We want to find the pressure at which the band gap of AlP (zinc blende) comes to 1.401 eV, to within 0.008 eV, and use PBEsol calculations in Quantum ESPRESSO for this purpose. It is worth keeping in mind that the runs are limited to a fixed set of settings, namely 0, 2, 4, 6 and 8 GPa.

A first calculation at 0 GPa yields 1.450 eV. Since the first run, made at the end of the range, gave a value that was too high, every setting that could lower it lies on the same side. We take 2 GPa next and find 1.406 eV. Since this lies within the tolerance, no further runs are needed. In total the search took two runs.